Which of 9 crystals of space group I-4m2 that contain phosphorus has a band gap of 0.57 eV, within 0.02 eV? We calculate the band gap for one candidate at a time, with PBEsol in GPAW. The crystal structures were relaxed beforehand with PBE.

The mean atomic mass is available for all candidates:

| candidate | mean atomic mass (u) |
|---|---|
| Ga3Sb2P | 81 |
| GaIn2P3 | 65 |
| K5SrCaP3 | 42 |
| GaInSbP | 84 |
| Al3As2P | 44 |
| AlGa2SbP2 | 58 |
| Ga3As2P | 65 |
| Al2InP2N | 41 |
| In3As2P | 88 |

Among crystals of space group I-4m2 that contain phosphorus, a higher mean atomic mass has mostly gone with a smaller band gap in earlier results, and the choice follows this.

The first candidate is In3As2P, with a band gap of 0.00 eV. The result is below the target, so the next candidate has a lower mean atomic mass. GaIn2P3, at 65 u, gives 0.56 eV. This crystal is therefore the one looked for. Search complete after two runs.